I searched 14 crystals that contain zinc for a formation energy of −2.2765 eV/atom, allowing 0.0900 eV/atom. The calculations were made with r2SCAN in the unnamed plane-wave code, one candidate after another.

The table below lists the mean atomic mass of each candidate, which was known beforehand:

```
candidate     structure  mean atomic mass (u)
ZnSiO3             Imm2                    28
Mg3MnZn2O6         P3m1                    30
Mg3ZnO4           Pm-3m                    25
Mg3ZnAg2       P6_3/mmc                    59
ZnCu               R-3m                    64
Sr2ZnCu2S2O2     I4/mmm                    52
ZnCd3S4            P3m1                    66
LaZnSbSe         P4/nmm                   101
Zn2Ag            I4/mcm                    80
Zn2CdSe3         P6_3mc                    80
MgZnHgTe3          Imm2                   112
SrZnOsO4           I4mm                    58
Zn3CdO4           Pm-3m                    47
ZnPtSn8            C222                   121
```

Earlier results for crystals that contain zinc show that those with a higher mean atomic mass mostly have a higher formation energy. I used this to guide the choice of candidates. The first candidate was Zn2CdSe3, for which the formation energy came out as −0.7915 eV/atom. This value is too high. A lower mean atomic mass was called for, so I chose Mg3MnZn2O6, at 30 u, which gave −2.2729 eV/atom. That result identifies the crystal I was looking for, and no further candidates were examined.